Target: a band gap of 2.77 eV for Al2O3 (R-3c), within 0.20 eV. Calculations with PBEsol in VASP search over share of Al replaced by Ga. Runs can be made at 0, 25, 50, 75 and 100 % and at no other settings.

The search starts at 50 % and gets 3.87 eV. Too high so far. With a single run the direction is unknown, so 75 % is tried next: 3.29 eV.

The last two runs, joined by a straight line, point to about 97 %. 100 % is the closest available and gives 2.67 eV. The result lies within tolerance, and the search is complete after three runs.